At which biaxial strain in the (001) plane does the birefringence of RbKIBr (P4/mmm) come to 0.0018, within 0.0005? We answer this with PBE runs in VASP. We can run the calculations only at 0, +1.2, +2.4 and +3.6 %.

We start at 0 % and get -0.0022.

At the extreme setting tried first, the value is too low, so only one direction is open. The next run takes +1.2 % and returns 0.0019. The result falls within the tolerance, and the search ends.